The biaxial strain in the (001) plane at which the mean nearest-neighbour distance of Ni3RuSi8 (Cmmm) reaches 2.3447 Å, within 0.0007 Å, is determined from calculations with PBEsol in VASP. Only the settings -1, -0.5, 0, +0.5 and +1 % could be sampled in the runs.

The first calculation, at -1 %, gives 2.3355 Å.
It is known that stretching a crystal usually moves its atoms apart. With the value so far too low, 0 % was therefore calculated next, giving 2.3446 Å.
This result meets the target within the tolerance. The search was accordingly concluded, two runs having been made in all.